# Which of the crystals that contain sulfur has the wanted band gap

Target: a band gap of 2.94 eV, within 0.10 eV. Candidates: 15 crystals that contain sulfur. Each is calculated in turn with RPBE+D3 in GPAW. Known mean nearest-neighbour distance, taken from earlier calculations, per candidate:

```
candidate	structure	mean nearest-neighbour distance (Å)
Mg2SeS	P-4m2	2.482
Bi2Te2S	R3m	2.990
Cd4TeS3	P-43m	2.597
GaInS2	P6_3mc	2.463
MgS	rock salt	2.595
In2SeS	P-3m1	2.615
Cd2SeS	P-4m2	2.581
Zn2SeS	P-4m2	2.375
Hg2SeS	P-4m2	2.614
Ga4TeSe2S	P3m1	2.487
Cd2TeS	P-4m2	2.642
Li3PS4	I-42m	2.201
Sb2Te2S	R3m	2.916
CdS	zinc blende	2.546
Cd4Te3S	P-43m	2.682
```

For crystals that contain sulfur, earlier results indicate that the band gap is mostly smaller where the mean nearest-neighbour distance is larger. The search uses this to decide which candidate to try.

Zn2SeS is calculated first. It gives 1.75 eV. Below the target. A smaller mean nearest-neighbour distance is needed, so Li3PS4 comes next, with 2.201 Å. Its result is 2.91 eV. This is the crystal searched for. The search ends.